Using SIESTA with PBEsol, the search determines the biaxial strain in the (0001) plane at which the density of Cu (hcp) equals 9.02 g/cm³, within a tolerance of 0.03 g/cm³. The available settings are 0, +1.5, +3 and +4.5 %, and runs at any other setting are not possible.

The first run, at 0 %, gives 9.38 g/cm³. The latest result is too high. The next setting is taken from the side indicated by the fact that stretching a crystal usually lowers its density, so the search proceeds to +1.5 %, where the value is 9.19 g/cm³. Drawing a straight line through the two most recent results puts the target near +2.8 %, so the next run uses the closest available setting, +3 %, and obtains 9.00 g/cm³. This meets the target within the allowed tolerance, and the search ends with three runs in total.

For reference, the runs described so far are listed below in the order in which they were performed.

```
strain (%),density (g/cm³)
0,9.38
1.5,9.19
3,9.00
```